**Setting the density of NaNbS2 (P6_3/mmc) by varying the biaxial strain in the (10-10) plane**

We search for the biaxial strain in the (10-10) plane that sets the density of NaNbS2 (P6_3/mmc) to 4.34 g/cm³ within 0.01 g/cm³. Each run uses PET-MAD-S 1.6 in UPET. Calculations are available only at -3.6, -2.4, -1.2 and 0 %.

Our first run uses 0 % and returns 4.18 g/cm³. The current result is too low. It is known that stretching a crystal usually lowers its density. This points to -1.2 %, which yields 4.26 g/cm³. We draw a straight line through the last two results. It reaches the target at about -2.4 %. At -2.4 %, the nearest option, we obtain 4.33 g/cm³. With this result inside the tolerance, the search stops.